We seek the pressure at which ScGaN2 (P3m1) attains a minimum direct gap of 3.36 eV, within 0.01 eV, using HSE06 calculations in PySCF. All structures had been relaxed beforehand at the PBEsol level. Calculations are, however, available only at 0, 1.5, 3 and 6 GPa, so the answer must be drawn from these settings alone.

The first run, at 1.5 GPa, gives 3.43 eV.

This is too high, and a single run does not show in which direction to proceed, so a second run is made at 0 GPa. It gives 3.36 eV. This falls within the tolerance, and the search concludes after two runs.